Question: which pressure brings the density of HfTiSiSnO8 (I-4m2) to 6.19 g/cm³, within 0.02 g/cm³? Method: PBEsol in the unnamed code. No setting other than 0, 4, 8, 12 and 16 GPa is open for a run.

The search starts at 0 GPa. The result there is 6.12 g/cm³. So far the result is too low. Since pressure raises the density, the search moves to 8 GPa. The value there is 6.34 g/cm³. By a straight line through the last two results, the target lies at about 2.5 GPa. 4 GPa is the nearest setting that can be used. It gives 6.23 g/cm³. The results for 0 GPa and 4 GPa lie on either side of 6.19 g/cm³. These two settings are neighbours, so nothing lies between them. Neither is close enough. 4 GPa comes closest, with 6.23 g/cm³. Interpolating in a straight line gives about 2.5 GPa.